### HfSnO4 (P-4m2): determination of the pressure that yields a specified volume per atom

This section determines the pressure required for HfSnO4 (P-4m2) to reach a volume per atom of 11.085 Å³ within 0.030 Å³. All runs were performed in GPAW at the r2SCAN level. The runs are restricted to the settings 0, 3, 6, 9 and 12 GPa.

The search was started at 0 GPa, where a value of 11.262 Å³ was obtained. As the result is too high and pressure lowers the volume per atom, the search was moved accordingly. With 3 GPa, 11.082 Å³ was obtained. The target is thus reached at 3 GPa, with 11.082 Å³, after two runs.